I tried to determine the thickness of a film with (110) faces at which BaSe (rock salt) reaches a minimum direct gap of 2.468 eV, allowing a deviation of 0.040 eV. All runs were done with PBE+D3 in CP2K. Before these calculations, I had relaxed the crystal structures with PBE. Only 4.7, 9.4, 14.1 and 18.9 Å could be used as settings in my runs.

At 9.4 Å, where I began, the value came out as 2.084 eV. With the value too low and only one point so far, I needed a second run to see the trend. At 14.1 Å I got 1.806 eV. To correct the wrong direction of the last step, I ran 4.7 Å next and obtained 2.469 eV. Because this result is within the tolerance of the target, I did not need any further runs.